# Search over biaxial strain in the (100) plane for a chosen minimum direct gap of CO2 (Pnma)

A minimum direct gap of 11.94 eV, within 0.01 eV, is targeted for CO2 (Pnma) by varying the biaxial strain in the (100) plane. All runs were made in VASP with evGW@r2SCAN. All structures were relaxed with HSE06+D3 before these calculations were carried out. Apart from -2.25, -1.5, -0.75 and 0 %, no settings are accessible to the runs.

At 0 %, a value of 11.97 eV is obtained. The first run was made at an extreme of the available settings, and its result was too high. Only settings on one side therefore remain, so -0.75 % was tried next. This gave 11.95 eV. The result is close enough to the target of 11.94 eV, and two runs were needed in total.